Finding the biaxial strain in the (110) plane at which BaS (rock salt) attains a chosen band gap

Using PBEsol in VASP, I searched for the biaxial strain in the (110) plane at which the calculated band gap of BaS (rock salt) equals 1.91 eV to within 0.01 eV. Calculations can be carried out only at the following settings: -2.4, -1.6, -0.8 and 0 %.

I started the search at 0 %, which gave 2.04 eV.

Starting from an extreme setting gave a value that was too high. With every remaining setting on one side, -0.8 % was tried next, and the result was 2.00 eV.

The last two runs, joined by a straight line, point to about -2.60 %. At -2.4 %, the closest available setting, I obtained 1.91 eV.

I consider the search complete at -2.4 %, where I obtain 1.91 eV. In all, it required three runs.